**Finding a crystal with a target ionisation energy among films that contain arsenic**

Out of 9 films that contain arsenic, which has an ionisation energy of 5.163 eV, within 0.050 eV? I computed candidates one after another with SCAN in VASP. Relaxation was done separately, with r2SCAN. The band gap of every candidate is already known from previous calculations:

| candidate | crystal structure | film | band gap (eV) |
|---|---|---|---|
| Al2BAsP2(100) | Imm2 | 9.2 Å | 1.1 |
| Al4Sb3As(11-20) | R3m | 10.7 Å | 0.8 |
| BaAgAs(11-20) | P6_3/mmc | 11.4 Å | 0.2 |
| NaBeAs(11-20) | P6_3/mmc | 5.7 Å | 1.6 |
| Al5AsP4(100) | Imm2 | 7.8 Å | 1.7 |
| AlGa2As2P(010) | Cm | 7.9 Å | 1.4 |
| AlIn2SbAs2(100) | Imm2 | 6.5 Å | 0.5 |
| GaAlAs2(100) | Pmn2_1 | 8.0 Å | 1.3 |
| Al4GaAsP4(11-20) | R3m | 7.8 Å | 1.6 |

The choice uses a trend from earlier results for films that contain arsenic: where the band gap is larger, the ionisation energy is mostly higher too.

GaAlAs2(100) goes first and gives an ionisation energy of 5.403 eV.

Above the target. A smaller band gap is tried with Al2BAsP2(100) (1.1 eV), which gives 5.737 eV.

That went against the rule of thumb: Al2BAsP2(100) is further from the target, so more than the band gap matters. Since the value is too high, the next candidate is Al4Sb3As(11-20), whose band gap is smaller (0.8 eV). Result: 5.139 eV.

So this one matches 5.163 eV, and the search ends here.